**Finding the strain along [110] under uniaxial stress that gives InP (zinc blende) a chosen mean nearest-neighbour distance**

The question is at which strain along [110] under uniaxial stress the mean nearest-neighbour distance of InP (zinc blende) reaches 2.5768 Å, within 0.0010 Å. Calculations with PBE in CP2K are used to answer it. Calculations are available only at -3, -2, -1 and 0 %.

The initial run is made at -2 % and gives 2.5743 Å. The value so far is too low. It is known that stretching a crystal usually moves its atoms apart. The next run therefore uses 0 %, which gives 2.5882 Å. The results at -2 % and 0 % bracket the target. A run at -1 %, which lies between them, gives 2.5811 Å. The neighbouring settings -2 % and -1 % bracket the target of 2.5768 Å. Neither result lies within the tolerance. The closer of the two is -2 %, with 2.5743 Å. A straight line between the two results reaches the target at about -1.6 %.